Here there are 14 films with (10-10) faces, and the goal is the one whose surface energy comes to 2.62 J/m², within 0.09 J/m². Each candidate is calculated separately with PBEsol, using Quantum ESPRESSO.

Each candidate's mean nearest-neighbour distance is already known from earlier calculations, and the table below lists them:

| candidate | crystal structure | film | mean nearest-neighbour distance (Å) |
|---|---|---|---|
| Sc2In(10-10) | P6_3/mmc | 8.6 Å | 2.92 |
| GaSb(10-10) | wurtzite | 11.2 Å | 2.62 |
| FeNi(10-10) | R-3m | 4.3 Å | 2.37 |
| ScInN2(10-10) | R-3m | 3.7 Å | 2.12 |
| TiPdGe(10-10) | P-62m | 3.8 Å | 2.54 |
| CuAuSb2(10-10) | P-3m1 | 14.9 Å | 2.64 |
| TiWGe(10-10) | P-62m | 12.1 Å | 2.54 |
| Al6Co2NiRu3(10-10) | P-3m1 | 10.7 Å | 2.47 |
| Al3Cu(10-10) | P-3m1 | 4.8 Å | 2.55 |
| Ti2NbN3(10-10) | P-3m1 | 7.8 Å | 2.01 |
| ZrTi2N3(10-10) | P-3m1 | 5.3 Å | 1.94 |
| ZrV2N3(10-10) | P-3m1 | 5.2 Å | 1.90 |
| LiCdCu2(10-10) | P6_3/mmc | 11.0 Å | 2.47 |
| Sc2AlGa3N6(10-10) | P31m | 14.8 Å | 1.93 |

Earlier results for films with (10-10) faces show that a larger mean nearest-neighbour distance mostly goes with a lower surface energy, and we use that to pick the next candidate.

1. Our first pick is TiPdGe(10-10). It comes out at 1.94 J/m².
2. The value is too low. The next choice is therefore FeNi(10-10), which has a smaller mean nearest-neighbour distance of 2.37 Å, and its result is 2.63 J/m².

This is the one we wanted, and the search ends after two runs.